# Adjustment of pressure to reach the required lattice parameter a of Cs2HgPbBr6 (P4/mmm)

The objective was a lattice parameter a of 5.66 Å (tolerance 0.02 Å) for Cs2HgPbBr6 (P4/mmm), adjusted through the pressure. Runs were done in VASP with PBE. The available runs covered 0, 1.5, 3 and 6 GPa, and nothing in between or beyond.

A first calculation at 0 GPa returned 5.90 Å. It was known that pressure usually shortens the lattice parameters. As the current value was too high, the search moved to 3 GPa, which gave 5.66 Å. This was within the tolerance, and the search ended after two runs.